We look for the pressure that brings the density of Na3TaNb2O9 (P-3m1) to 5.482 g/cm³, allowing a deviation of 0.020 g/cm³. Each run uses PBE in VASP. We are restricted to runs at 0, 5, 10 and 15 GPa.

At 0 GPa, the first calculation gives 5.105 g/cm³. It is known that pressure raises the density. Since the value so far is too low, this points the search toward 10 GPa, and that setting gives 5.358 g/cm³. A linear estimate based on the last two runs gives about 14.9 GPa. Running at the nearest setting, 15 GPa, yields 5.471 g/cm³. The run at 15 GPa gives 5.471 g/cm³, within the allowed range around 5.482 g/cm³. So the answer is 15 GPa, found in three runs.